The task is to find the thickness of a film with (110) faces at which IrRuSiGe (P4mm) has a density of states near the Fermi level of 0.46 states/eV per atom, allowing a deviation of 0.02 states/eV per atom. To do so, we perform calculations with r2SCAN in the unnamed plane-wave code. Only the settings 4.1, 6.2, 8.2 and 10.3 Å are available for the calculations.

At 6.2 Å, the calculated value is 0.56 states/eV per atom. We are above the target, and from one result we cannot yet tell the direction. We therefore calculate at 8.2 Å as well, with the result 0.53 states/eV per atom. We are still short of the target, although the direction is right. We therefore proceed to 10.3 Å and find 0.45 states/eV per atom. With this result the target is met within the tolerance. In total the search required three runs.